### The minimum direct gap across crystals of space group Pmn2_1 and the search for a target value

Using HSE06 in VASP 6.6.1, we calculate the minimum direct gap of 11 crystals of space group Pmn2_1 one by one until a value of 5.66 eV, within 0.20 eV, is found. The crystal structures had been relaxed with PBE before these calculations.

The following table gives the mean atomic mass, which is known for all candidates.

| candidate | mean atomic mass (u) |
|---|---|
| TaNbO5 | 50.6 |
| Li3VO4 | 17.0 |
| HfTiO4 | 48.4 |
| Cu3AsS4 | 49.2 |
| CdSO4 | 34.7 |
| MgZnO2 | 30.4 |
| InAlN2 | 42.5 |
| Sc2ZrPbO6 | 48.4 |
| MgZnTe2 | 86.2 |
| ZnBi2O6 | 64.4 |
| GaAlAs2 | 61.6 |

Among crystals of space group Pmn2_1, a higher mean atomic mass has mostly gone together with a smaller minimum direct gap in earlier results, and the choice of candidates is guided by this.

Starting with ZnBi2O6, we obtain a minimum direct gap of 0.65 eV. With the result below the target, we continue with MgZnO2, whose mean atomic mass is lower at 30.4 u. It gives 3.46 eV. The result lies below the target. Moving to a lower mean atomic mass, we calculate Li3VO4 (mean atomic mass 17.0 u) and find 5.67 eV. This crystal matches the target of 5.66 eV within the tolerance and is the one that was looked for.